Goal: one of 11 crystals that contain iron with a net spin moment per atom of 1.624 μB, within 0.060 μB. Candidates are calculated singly with WC in GPAW 26.7.0. I took the structures from an earlier relaxation with PBE. I list below the known density of states near the Fermi level of the candidates, as obtained in earlier calculations.

```
candidate   structure  DOS within 0.2 eV of the Fermi level (states/eV per atom)
MnFe2Pt3       P4/mmm                                                       0.72
LaFe3Si2       P6/mmm                                                       1.14
TiFeCoNi         P4mm                                                       0.90
Fe3Ni2           Immm                                                       0.89
Fe3Ni      Cu3Au type                                                       1.34
TaFePb2O6      P4/mmm                                                       0.27
Fe2CoNi        P4/mmm                                                       1.22
FeCu3          P4/mmm                                                       0.63
AlFe3           Fm-3m                                                       0.89
FeCoNiPt         Pmmm                                                       0.71
FeCo2Pd          P4mm                                                       0.87
```

In earlier results for crystals that contain iron, the net spin moment per atom was mostly larger when the density of states near the Fermi level was higher. This guides the search. The search begins with Fe3Ni2. Its net spin moment per atom is 1.787 μB. Too high, so I move to a lower density of states near the Fermi level and pick FeCo2Pd (0.87 states/eV per atom). The result is 1.626 μB. This crystal meets the target, and I end the search.